**Setting the strain normal to the plane of TiPtGe (half-Heusler) by biaxial strain in the (110) plane**

At which biaxial strain in the (110) plane does the strain normal to the plane of TiPtGe (half-Heusler) reach 2.5 %, within 0.3 %? Calculations with PBEsol in SIESTA answer this question. Only the following settings are available for the runs: -3, -1.5, +1.5 and +3 %.

With the first setting, -1.5 %, the value is 1.3 %. So far the value is too low. Since a crystal that is stretched in a plane usually gets thinner across it, the next setting lies on the side that corrects this, and -3 % gives 2.7 %. This lies within the tolerance, and the search ends here.